### The density of In5Au3Sn3Sb (Amm2) as a function of biaxial strain in the (001) plane

For In5Au3Sn3Sb (Amm2), which biaxial strain in the (001) plane brings the density to 8.955 g/cm³, give or take 0.007 g/cm³? We find out by running PBEsol in VASP 6.6.1. Keep in mind that the runs are limited to -1.5, -0.75, 0, +0.75 and +1.5 %.

At -1.5 %, the first result is 8.977 g/cm³. The current value is too high. From physics, stretching a crystal usually lowers its density, so the search moves on to 0 %. The result is 8.899 g/cm³.

Going by a straight line through the two latest runs, the target sits at about -1.08 %. We run at -0.75 % and obtain 8.943 g/cm³. Neither -1.5 % nor -0.75 % gives a result within the tolerance, although the target of 8.955 g/cm³ lies between them. Of the two, -0.75 % comes closest with 8.943 g/cm³. Drawing a straight line between the two results, we would reach the target at about -1.01 %.